### Screening crystals of space group P2/m that contain oxygen for a crystal with a given maximum zone-centre phonon frequency without LO shift

Among 11 crystals of space group P2/m that contain oxygen, we look for a maximum zone-centre phonon frequency without LO shift of 577 cm⁻¹, within 8 cm⁻¹, by computing one candidate at a time with SevenNet-0 in SevenNet.

The table below gives the bulk modulus of every candidate from earlier calculations.

| candidate | bulk modulus (GPa) |
|---|---|
| Li2CoGeO4 | 109.96 |
| Hf2TiVO8 | 217.72 |
| Li2VGaO4 | 106.33 |
| Hf2GeSnO8 | 190.79 |
| Nb3VO8 | 148.11 |
| LaScO3 | 105.15 |
| TaNb3O8 | 198.25 |
| ScInO3 | 130.45 |
| ZrGe2SnO8 | 196.17 |
| ScAlCu2O4 | 137.55 |
| AlGaCu2O4 | 163.06 |

We select candidates using earlier results for crystals of space group P2/m that contain oxygen, in which a higher bulk modulus mostly accompanies a higher maximum zone-centre phonon frequency without LO shift. Our first calculation, for TaNb3O8, gives 600 cm⁻¹. To bring the value down, we move to Hf2GeSnO8, which has a lower bulk modulus (190.79 GPa). Its result is 757 cm⁻¹. Contrary to the rule of thumb, Hf2GeSnO8 takes the value further from the target. The bulk modulus evidently does not decide the outcome alone, and the search goes on. Since the result is too high, the next candidate has a lower bulk modulus. LaScO3 (105.15 GPa) gives 576 cm⁻¹. This crystal fulfils the criterion, which concludes the search.